Finding the share of Na replaced by K that gives Na3Sb (P6_3/mmc) a chosen density

We want the density of Na3Sb (P6_3/mmc) to come to 2.396 g/cm³, within 0.010 g/cm³, and ask which share of Na replaced by K achieves this. The answer comes from PBEsol calculations in GPAW 26.7.0. We can carry out runs at 0, 16.7, 66.7, 83.3 and 100 % and at no other settings.

At 16.7 %, the starting point, the result is 2.677 g/cm³. We are above the target, and one run cannot show the way. A second run, at 66.7 %, gives 2.453 g/cm³. A linear estimate from the last two runs puts the target near 79 %. The nearest setting we can use is 83.3 %, and it gives 2.417 g/cm³. A straight line through the last two runs reaches the target at about 93 %. The nearest setting available is 100 %, which gives 2.390 g/cm³. This result lies within the tolerance, which completes the search.